I looked among 8 crystals of space group Cm for a minimum direct gap of 0.44 eV, within 0.10 eV. The minimum direct gap was calculated for one candidate after another, with vdW-DF-cx in SIESTA. The crystal structures come from an earlier relaxation with PBE. For all candidates, the mean atomic mass was known beforehand. It is listed here.

| candidate | mean atomic mass (u) |
|---|---|
| Mg2TiSiO6 | 22.06 |
| Mg2SiSnO6 | 29.14 |
| MgZn4CdO6 | 41.19 |
| GaAlSb2 | 85.06 |
| Si6GeSn | 44.98 |
| Mg2SiGeO6 | 24.53 |
| Y2SiGeO7 | 35.50 |
| GaIn3P4 | 67.26 |

I relied on a trend seen in earlier results for crystals of space group Cm: where the mean atomic mass is higher, the minimum direct gap mostly falls.

A first run for Y2SiGeO7 gives 4.36 eV. Too high, so I looked for a higher mean atomic mass and took GaAlSb2 (85.06 u). The result is 0.48 eV. This crystal is the one I was looking for.